A search among crystals with the rock-salt structure for a given minimum direct gap

We ask which of 9 crystals with the rock-salt structure has a minimum direct gap of 3.128 eV, within 0.200 eV, and calculate the minimum direct gap one candidate at a time with PBEsol in FLEUR MaX-R8.1. Before these calculations, we relax the crystal structures with LDA. The known mean atomic mass of all candidates appears in the table below.

```
candidate  mean atomic mass (u)
SrSe                       83.3
KF                         29.0
MgO                        20.2
NaF                        21.0
AgCl                       71.7
AgI                       117.4
AgBr                       93.9
CaO                        28.0
LiF                        13.0
```

Earlier results for crystals with the rock-salt structure show that those with a higher mean atomic mass mostly have a smaller minimum direct gap. This guides the choice of candidates. The search starts with CaO and yields 3.882 eV. Too high. The next candidate, KF, has a higher mean atomic mass (29.0 u) and yields 6.610 eV. Contrary to the rule of thumb, KF takes the value further from the target. The mean atomic mass alone does not decide the outcome, and we continue. Since the value lies above the target, we choose a higher mean atomic mass and calculate SrSe (83.3 u), which gives 2.565 eV. A linear estimate from the last two results suggests a mean atomic mass of about 75.7 u. Among those left, AgCl is nearest, at 71.7 u. Its result is 3.231 eV. With this result the search finds its crystal and stops after four runs.